The aim is to find the strain along [0001] under uniaxial stress that brings the volume per atom of BaTiO3 (P6_3/mmc) to 13.321 Å³ with a tolerance of 0.010 Å³. Calculations are carried out at the PBE level in the unnamed plane-wave code. Runs are available exclusively at -2, -1, 0, +1 and +2 %, and no intermediate settings were examined.

An initial run at 0 % yields 13.468 Å³.

The present value is too high. Because stretching a crystal usually gives it more volume, the appropriate next setting is −1 %, and this yields 13.394 Å³.

A linear estimate based on the last two runs places the target near −2.0 %. The closest setting available is −2 %, which yields 13.321 Å³.

As this matches 13.321 Å³ within the tolerance, the procedure is complete after three runs.